Calculations with PET-OMAD-S in UPET 0.3.1 are used to identify the biaxial strain in the (100) plane that brings the in-plane stress of ZrHfO4 (Pc) to -5.17 GPa, within 0.60 GPa. For this purpose, computations are limited to the values -1.5, -0.75, +0.75 and +1.5 %.

The first run, at +0.75 %, gives 2.82 GPa. It is known that more stretching needs more tensile stress. As the value at this stage is too high, the search proceeds to -1.5 %, which gives -5.49 GPa. The value falls within the accepted tolerance, which brings the search to an end after two runs.